The task: find, among 13 crystals that contain carbon, a crystal whose maximum zone-centre phonon frequency without LO shift comes within 20 cm⁻¹ of 514 cm⁻¹. SevenNet computes one candidate after the other with SevenNet-0. Each candidate's mean nearest-neighbour distance comes from earlier calculations and appears in the table below.

| candidate | structure | mean nearest-neighbour distance (Å) |
|---|---|---|
| Ti2Mo2SiC3 | P6_3/mmc | 2.194 |
| NbSi5C6 | P3m1 | 1.907 |
| RbZnCO3F | P-6m2 | 1.745 |
| Ti4Ga2CN | P-3m1 | 2.277 |
| Ta2NbC3 | Amm2 | 2.272 |
| ZrTaC | R3m | 2.229 |
| VWC2 | P-6m2 | 2.147 |
| Zr4Hf2CN5 | P3m1 | 2.288 |
| TaAl4C4 | P-3m1 | 2.027 |
| TiTa3Cr2C6 | P3 | 2.035 |
| SrMg2CO | P3m1 | 2.336 |
| MgZnB4C4 | P2/m | 1.728 |
| Si7SnC8 | P3m1 | 1.911 |

The search draws on a trend in earlier results for crystals that contain carbon. Those with a larger mean nearest-neighbour distance mostly show a lower maximum zone-centre phonon frequency without LO shift.

The search starts with ZrTaC. Its maximum zone-centre phonon frequency without LO shift is 564 cm⁻¹. To bring the value down, we try Ta2NbC3, with a mean nearest-neighbour distance of 2.272 Å, which is larger. It returns 585 cm⁻¹. Ta2NbC3 goes the wrong way, which shows that the mean nearest-neighbour distance alone does not decide the outcome. We carry on. Since the value lies above the target, we choose Zr4Hf2CN5 for its larger mean nearest-neighbour distance, 2.288 Å. Its result is 526 cm⁻¹. The result meets the target of 514 cm⁻¹, so this crystal is the answer.